Our task is to find, among 8 crystals of space group P-3m1 that contain carbon, a crystal whose shear modulus equals 219.66 GPa within 4.00 GPa. Calculations with PET-MAD-S 1.6 in UPET are carried out for one candidate at a time. We begin from the values of mean nearest-neighbour distance found in earlier calculations, which are given for each candidate in the table.

| candidate | mean nearest-neighbour distance (Å) |
|---|---|
| Hf3CN2 | 2.261 |
| Ti3CN2 | 2.122 |
| Ti3Al2W3C4 | 2.220 |
| Nb3Mo3C2N4 | 2.204 |
| Zr3Mo3C2N4 | 2.257 |
| V3WC4 | 2.118 |
| Zr3CN2 | 2.296 |
| SiC5 | 1.584 |

Earlier results for crystals of space group P-3m1 that contain carbon show that those with a larger mean nearest-neighbour distance mostly have a lower shear modulus. This guides the choice of the next candidate.

1. Starting with Nb3Mo3C2N4, we obtain 159.66 GPa.
2. Too low a value calls for a smaller mean nearest-neighbour distance. The next candidate is V3WC4, at 2.118 Å, and it yields 221.30 GPa.

The value is within the tolerance of the target, and this crystal is the one sought.